Using revPBE in GPAW, the density was calculated for one candidate at a time, to find which of 11 crystals that contain oxygen reaches 6.088 g/cm³, within 0.100 g/cm³.

The candidates are listed below together with their mean atomic mass, which was already available.

| candidate | mean atomic mass (u) |
|---|---|
| BaHfAl2O6 (P4/mmm) | 46.6 |
| HfSiO4 (Cmmm) | 45.1 |
| Hf3SiO8 (Cmmm) | 57.6 |
| LiTaO3 (R3c) | 47.2 |
| MgO (rock salt) | 20.2 |
| ZrHfO4 (P-4m2) | 55.6 |
| ReO3 (ReO3 type) | 58.6 |
| AlGa2InO6 (R3) | 37.7 |
| NaCoO2 (R-3m) | 28.5 |
| ZrO2 (P4_2/nmc) | 41.1 |
| AgAuO (P4/mmm) | 106.9 |

Within crystals that contain oxygen, the mean atomic mass and the density have mostly risen together in earlier results: a higher mean atomic mass, a higher density. That helps decide where to look.

1. The first candidate is AgAuO, whose density comes out at 10.367 g/cm³.
2. Too high, so we looked for a lower mean atomic mass. The choice is ZrHfO4, whose mean atomic mass is 55.6 u, and the result is 7.952 g/cm³.
3. The result lies above the target. We therefore moved to a lower mean atomic mass and tried NaCoO2 (28.5 u), which gives 4.753 g/cm³.
4. Drawing a straight line through the two most recent results gives a mean atomic mass of roughly 39.8 u. Among those left, ZrO2 (41.1 u) is nearest, and its result is 5.842 g/cm³.
5. A straight line through the last two results puts the target at a mean atomic mass of about 43.9 u. Of the crystals left, HfSiO4 comes nearest (45.1 u), and it gives 7.036 g/cm³.

After five runs, the search stops without a match. Going by the results so far and the rule that guided the search, the crystal we want should have a mean atomic mass between 41.1 u and 45.1 u, but none of the candidates not yet computed falls in that range. The closest result came from ZrO2, at 5.842 g/cm³.